### Selection among crystals that contain zinc by effective electron mass

Which of 12 crystals that contain zinc has an effective electron mass of 0.321 mₑ, within 0.010 mₑ? Candidates were calculated one after another with PBE in the unnamed plane-wave code. For each candidate, the table below lists the band gap from earlier calculations.

| candidate | structure | band gap (eV) |
|---|---|---|
| Mg2Zn3Te3Se2 | R3m | 0.7 |
| ZnCdSiO4 | Pmma | 1.1 |
| Mg6ZnSe7 | R-3m | 1.0 |
| ZnSiN2 | P2_1/c | 3.0 |
| ZnCdGe2O6 | R3 | 1.8 |
| Zn3Cd2PbSe6 | Cm | 1.2 |
| Mg2ZnGeO4 | Amm2 | 1.3 |
| Mg6ZnO7 | R-3m | 3.3 |
| Mg2Zn3CdSe3S3 | P31m | 1.3 |
| ZnCd7TeSe3S4 | Pm | 0.5 |
| ZnCdGeSnO6 | R3 | 1.5 |
| ZnCd5SeS5 | P3m1 | 0.7 |

The choice of the next candidate was based on earlier results for crystals that contain zinc, in which a larger band gap mostly accompanies a larger effective electron mass. With ZnCdSiO4 as the first candidate, the effective electron mass is 0.230 mₑ. With the value below the target, we turned to ZnCdGeSnO6, whose band gap is larger at 1.5 eV, giving 0.210 mₑ. For ZnCdGeSnO6, the value departs from the target despite the rule of thumb, showing that the band gap is not all that matters. We proceeded with the search. Being too low, the value calls for a larger band gap. For ZnCdGe2O6, with 1.8 eV, the result is 0.220 mₑ. Being too low, the value calls for a larger band gap. For ZnSiN2, with 3.0 eV, the result is 0.319 mₑ. This crystal is therefore the one sought, and the search ended after four runs.